Which of 9 crystals of space group Fd-3m has a minimum optical phonon frequency of 112.5 cm⁻¹, to within 4.0 cm⁻¹? The minimum optical phonon frequency is calculated with r2SCAN in GPAW 26.7.0, one candidate at a time.

The mean atomic mass of each candidate is already known and is given in the table below.

| candidate | mean atomic mass (u) |
|---|---|
| LiCd | 59.7 |
| LiZn | 36.2 |
| LiAl | 17.0 |
| LiIn | 60.9 |
| LiPb | 107.1 |
| ZnAu | 131.2 |
| MgZn | 44.8 |
| ZnCd | 88.9 |
| LiGa | 38.3 |

In earlier results for crystals of space group Fd-3m, those with a higher mean atomic mass have mostly had a lower minimum optical phonon frequency, so we choose candidates with this in mind. The first candidate is ZnCd, whose minimum optical phonon frequency comes out at 78.0 cm⁻¹. That is too low, so we turn to a crystal with a lower mean atomic mass: LiCd, whose mean atomic mass is 59.7 u. It gives 114.7 cm⁻¹. This crystal is therefore the one we wanted, found after two runs.